The aim of this search is to find the biaxial strain in the (001) plane at which the mean nearest-neighbour distance of VPt2Se6 (C2/m) reaches 2.511 Å, within 0.002 Å. Each run is a PBE+D3(BJ) calculation in VASP 6.6.1. Calculations are possible at -4.5, -3, -1.5 and 0 %. Settings in between these values are not covered.

Starting at 0 %, the calculation returns 2.515 Å. The current result is too high. Since stretching a crystal usually moves its atoms apart, the next setting is chosen on the side that corrects this, which is -1.5 %. It gives 2.505 Å. Since -1.5 % and 0 % are neighbours among the available settings and their results bracket 2.511 Å without either being within the tolerance, no setting satisfies the search. The best available is 0 %, at 2.515 Å. Linear interpolation gives about -0.6 % for the target.